### Selection of a crystal with a given volume per atom from crystals of space group P-4m2

This search determines which of 11 crystals of space group P-4m2 reaches a volume per atom of 22.8 Å³ within 0.8 Å³. The volume per atom is obtained with PBEsol in GPAW 26.7.0, for one candidate per run. The mean atomic mass of each candidate is already known and is listed below.

```
candidate,mean atomic mass (u)
Si2GeSn,62
Ti3NbCo8,59
SnPbC2,87
Ca3Hf3Cd2C2,90
Hf3VO8,60
Si6GeSn4C,61
SiGe3,61
CsKZnSe2,79
Pb2TeS,144
La2AgAuSb4,134
Mg2ZnCdTe4,92
```

Selection rule, valid for crystals of space group P-4m2: a higher mean atomic mass mostly indicates a larger volume per atom, according to earlier results.

1. Starting with Si2GeSn, the calculation yields a volume per atom of 24.1 Å³.
2. The value is too high. Ti3NbCo8, with its lower mean atomic mass of 59 u, is calculated next and yields 11.9 Å³.
3. Below target. Selecting a higher mean atomic mass: Si6GeSn4C, mean atomic mass 61 u, result 22.6 Å³.

The result agrees with the target of 22.8 Å³ within the tolerance. This crystal is therefore the one sought, found after three runs.